**Which strain along [0001] under uniaxial stress gives TlGeI3 (R3m) the required minimum direct gap**

PBEsol calculations in FLEUR MaX-R8.1 locate the strain along [0001] under uniaxial stress that gives TlGeI3 (R3m) a minimum direct gap of 1.016 eV, within 0.006 eV. The structures are relaxed with r2SCAN first and then used as they are. The available runs cover -0.8, 0, +0.8 and +1.6 % and no settings in between.

At 0 %, the first run yields 0.938 eV. That is too low, and one run does not show which way to go, so the second run uses +0.8 %. It gives 0.980 eV. A linear estimate from the last two results points to roughly +1.49 %, so the next run goes to +1.6 %, the closest available setting, and returns 1.019 eV. That result meets the tolerance, and the search ends after three runs.